Calculations with PBE in ABINIT are carried out on 9 crystals of four elements, one at a time, to find one with a volume per atom of 12.111 Å³, within 0.500 Å³. The known values of mean atomic mass for the candidates are given below.

\begin{tabular}{lr}
\hline
candidate & mean atomic mass (u) \\
\hline
AlGa2BP4 (Pm) & 37.6 \\
BaSrTi2O6 (I4mm) & 41.7 \\
Zr2PtSnS8 (C2/m) & 62.7 \\
VInSi2O8 (I-4m2) & 29.2 \\
Ba2HfTiO6 (P4mm) & 59.7 \\
LiScAg2Cl6 (Fm-3m) & 48.0 \\
SrSnB2O6 (R-3) & 32.4 \\
ScAlInN3 (P3m1) & 38.1 \\
LuYMgOs (F-43m) & 119.6 \\
\hline
\end{tabular}

In earlier results for crystals of four elements, those with a higher mean atomic mass have mostly shown a larger volume per atom. The search makes use of this relation when selecting candidates.

The first calculation is carried out for BaSrTi2O6 and yields a volume per atom of 12.886 Å³.

As the result is too high, a candidate with a lower mean atomic mass is taken next. For AlGa2BP4 (37.6 u), the calculation gives 18.388 Å³.

The result for AlGa2BP4 moved away from the target, contrary to the rule of thumb, which shows that the mean atomic mass is not the only factor. The search continues. Being above the target, this result points to a crystal with a lower mean atomic mass. VInSi2O8, whose mean atomic mass is 29.2 u, gives 10.423 Å³.

Fitting a straight line to the last two points gives a mean atomic mass of roughly 31.0 u for the target. Among the candidates left, SrSnB2O6, with 32.4 u, is closest. Its result is 12.261 Å³.

This is the crystal that was sought, and the search concludes here.